Choosing from point defects in crystals that contain tellurium by change in volume per atom

The question is which of 12 point defects in crystals that contain tellurium has a change in volume per atom of -2.55 %, within 0.20 %. The change in volume per atom is calculated with r2SCAN in VASP 6.6.1, one candidate at a time.

The distance to the site's neighbours for each candidate, from earlier calculations:

| candidate | crystal structure | defect | mean distance to neighbours (Å) |
|---|---|---|---|
| AlAgTe2 | I-42d | 25% Hg | 2.980 |
| BeTe | zinc blende | Si-doped, cell of 54 atoms | 2.740 |
| Tl3SbTe3 | R3m | 8.33% Zn | 3.878 |
| Mg3ZnTe4 | P-43m | Cl-doped, cell of 32 atoms | 2.985 |
| PbTe | rock salt | Br-doped, cell of 32 atoms | 3.341 |
| Cd3Hg3Te4Se2 | Cm | Au-doped, cell of 24 atoms | 2.706 |
| Hg3Te2Se | I-4m2 | I-doped, cell of 30 atoms | 3.197 |
| ZnCu2GeTe4 | I-42m | Au-doped, cell of 32 atoms | 2.704 |
| CdAg2GeTe2Se2 | C2 | Pb-doped, cell of 32 atoms | 3.015 |
| NaLiGeTeO6 | R3 | V-doped, cell of 40 atoms | 1.939 |
| Te | P3_121 | 5.56% Be | 2.448 |
| Mg2Cd2Te3Se | Cm | 25% In | 2.916 |

Earlier results for point defects in crystals that contain tellurium show that those with a larger distance to the site's neighbours mostly have a larger change in volume per atom. I used this to choose the candidates.

The first candidate is I-doped Hg3Te2Se, with a change in volume per atom of 2.83 %.

The value is too high, so a smaller distance to the site's neighbours is needed. Te with 5.56% Be, at 2.448 Å, gives -7.61 %.

A linear estimate through the last two results puts the distance to the site's neighbours at about 2.811 Å. The nearest remaining crystal, Si-doped BeTe at 2.740 Å, gives 1.83 %.

A straight line through the last two results puts the target at a distance to the site's neighbours of about 2.605 Å. Of those left, Au-doped ZnCu2GeTe4 comes nearest (2.704 Å), and it gives 0.08 %.

After four runs, I have stopped the search with nothing found. The results and the search rule put the distance to the site's neighbours of the wanted crystal between 2.448 Å and 2.704 Å, with -2.55 % as the aim, but no candidate left untried lies in that interval. The closest was Au-doped ZnCu2GeTe4, with 0.08 %.